Tuning the density of Ge2As2Te5 (P-3m1) by pressure

For Ge2As2Te5 (P-3m1), the pressure is sought that gives a density of 6.375 g/cm³ to within 0.010 g/cm³. Each setting is evaluated with rev-vdW-DF2 in VASP 6.6.1. Because the runs were restricted to 0, 0.5, 1 and 2 GPa, intermediate settings are not considered here.

Starting at 2 GPa, the calculation returns 6.495 g/cm³. It is known that pressure raises the density. With the current value too high, the search therefore continues at 1 GPa, where the result is 6.378 g/cm³. This lies within the tolerance, and the search ends.